Which of 15 crystals that contain gallium had a band gap of 0.640 eV, within 0.070 eV? We calculated one candidate after another with PBEsol+SOC in GPAW. The geometries used here came from an earlier relaxation with PBE.

For guidance, the mean atomic mass was already available for every candidate, as listed.

```
candidate     structure  mean atomic mass (u)
AlGaIn2Sb4        P-4m2                101.67
Al2GaInP4         P-42m                 45.30
Ga2AsP              R3m                 61.34
GaN         zinc blende                 41.87
GaBSb2              R3m                 81.01
KGaF4             I-4m2                 30.80
Sc3GaN4            Cmmm                 32.58
Ga2B3SbN6          P3m1                 31.47
GaP                R-3m                 50.35
GaInTe2            P2/m                109.94
Ta6GaGe            Pm-3                153.51
GaN            wurtzite                 41.87
GaInTeSe           P2/m                 97.78
Ga3AsP2            Imm2                 57.67
YGaN2              P3m1                 46.66
```

Earlier results for crystals that contain gallium showed that those with a higher mean atomic mass mostly had a smaller band gap, and this guided the choice.

The first candidate was GaN (zinc blende), with a band gap of 1.600 eV. The result was above the target, so Ga2AsP came next, at a higher mean atomic mass of 61.34 u. It gave 0.621 eV. This was the crystal being looked for, and the search ended there.